### Finding the biaxial strain in the (001) plane that gives TlPbI3 (Cmcm) a set minimum direct gap

For TlPbI3 (Cmcm), the biaxial strain in the (001) plane that gives a minimum direct gap of 2.49 eV, within 0.01 eV, is sought with r2SCAN calculations in VASP. The search is limited to runs at 0, +1.2, +2.4 and +3.6 %.

A first calculation at 0 % yields 2.52 eV.

The first run used the extreme setting and gave a value that is too high, so only settings on one side remain. The next is +2.4 %, which gives 2.46 eV.

A linear estimate from the last two runs puts the target near +1.2 %. The closest setting, +1.2 %, yields 2.49 eV.

That is close enough to 2.49 eV, within tolerance, so no further run is made.